To find the strain along [010] under uniaxial stress at which FeCo2Pt (Pmm2) has a density of 12.675 g/cm³, within 0.008 g/cm³, a series of PBEsol calculations was run in GPAW 26.7.0. Runs can be performed at 0, +0.8, +1.6 and +2.4 %, and at no settings in between.

At 0 %, the first calculation gives a value of 12.724 g/cm³. At this point the result is too high. It is known that stretching a crystal usually lowers its density. This points the search toward +1.6 %, where the value is 12.621 g/cm³. According to a straight line through the previous two runs, the target lies at about +0.76 %. At +0.8 %, the setting closest to this, the calculation gives 12.674 g/cm³. Since this falls within the tolerance, the search is finished.

The runs discussed above are summarized below, listed in the sequence in which they were made.

```json
[
  {"strain (%)": 0, "density (g/cm³)": 12.724},
  {"strain (%)": 1.6, "density (g/cm³)": 12.621},
  {"strain (%)": 0.8, "density (g/cm³)": 12.674}
]
```